To find which of 10 crystals with the Heusler structure reaches a density of 7.95 g/cm³ (within 0.30 g/cm³), candidates were run one by one with PET-OMat-S in UPET 0.3.1.

Each candidate's mean atomic mass is available beforehand, as listed here.

| candidate | mean atomic mass (u) |
|---|---|
| MnPt2Sn | 140.95 |
| Ta2GaMo | 131.89 |
| TiAl2Pt | 74.23 |
| FePd2Pt | 115.94 |
| Al2AgPd | 67.06 |
| TmInAu2 | 169.42 |
| CuAu2Sn | 144.05 |
| LiCd2Ru | 83.21 |
| NaSrIn2 | 85.06 |
| Ni2CuSn | 74.91 |

Guided by earlier results for crystals with the Heusler structure, where a higher mean atomic mass mostly came with a higher density, the search picks candidates accordingly.

The first candidate is Al2AgPd, and its density comes out as 7.25 g/cm³.

Next, Ni2CuSn, picked for its higher mean atomic mass of 74.91 u because the last value was too low. It returns 9.35 g/cm³.

On a linear estimate, the target corresponds to a mean atomic mass of about 69.68 u. Running TiAl2Pt, the closest remaining candidate at 74.23 u, gives 8.11 g/cm³.

Result within tolerance: TiAl2Pt, with 8.11 g/cm³. Runs made: three runs.